## Matching a set mean nearest-neighbour distance within a group of crystals of space group R-3 that contain oxygen

Among 8 crystals of space group R-3 that contain oxygen, one with a mean nearest-neighbour distance of 2.0989 Å (tolerance 0.0090 Å) is sought. Each candidate is calculated in turn with PET-MAD-S 1.6 in UPET.

The mean atomic mass, already known, is listed for each candidate:

| candidate | mean atomic mass (u) |
|---|---|
| MgGeO3 | 29 |
| SiGe3O8 | 31 |
| TeSeO6 | 38 |
| MgSnO3 | 38 |
| Al2O3 | 20 |
| MgSiO3 | 20 |
| Na2MgC2O6 | 17 |
| IClO | 59 |

The choice is guided by earlier results for crystals of space group R-3 that contain oxygen: a higher mean atomic mass mostly means a larger mean nearest-neighbour distance. The first candidate is MgGeO3, with a mean nearest-neighbour distance of 1.8957 Å. The result is too low. TeSeO6, with the higher mean atomic mass of 38 u, follows and gives 1.8135 Å. Against the rule of thumb, TeSeO6 lands further from the target. Mean atomic mass alone does not decide, and the search goes on. With the value below the target, IClO is tried next for its higher mean atomic mass of 59 u. The result is 2.0938 Å. This matches 2.0989 Å within the tolerance, so this crystal is the one looked for.